For Rb3AuGe4 (Pmmn), we search for the share of Rb replaced by Cs that gives a mean nearest-neighbour distance of 2.9145 Å within 0.0030 Å, using PBEsol in VASP. A run is possible at 0, 16.7, 50, 83.3 and 100 %, and at no setting in between or beyond.

A first run at 16.7 % returns 2.8917 Å. That is too low, and one run does not show which way to go, so a second run follows at 0 %. It gives 2.8844 Å. A straight line through the two latest runs hits the target at roughly 69 %. At 83.3 %, the nearest available setting, the result is 2.9324 Å. Drawing a straight line through the last two results, we expect the target at about 52 %. The run at 50 %, the nearest option, yields 2.9160 Å. That matches the target of 2.9145 Å within the tolerance, and the search ends after four runs.